# Biaxial strain in the (001) plane needed to reach a target in-plane stress in AlGa3In4N8 (Pm)

For AlGa3In4N8 (Pm), the question is which biaxial strain in the (001) plane gives an in-plane stress of -2.8 GPa, within 0.5 GPa. Calculations with PBE, run in VASP 6.6.1, are used to answer it. Calculations are available only at the following settings: -2, -1, +1 and +2 %.

At -2 %, the starting point, the result is -5.1 GPa. The value so far is too low. Since more stretching needs more tensile stress, the next setting to try is +1 %, which gives 2.4 GPa. From the last two runs, a linear estimate places the target at roughly -1.1 %. The next run is at -1 %, the closest available setting, and yields -2.5 GPa. That result is close enough to the target of -2.8 GPa, and no further runs are needed.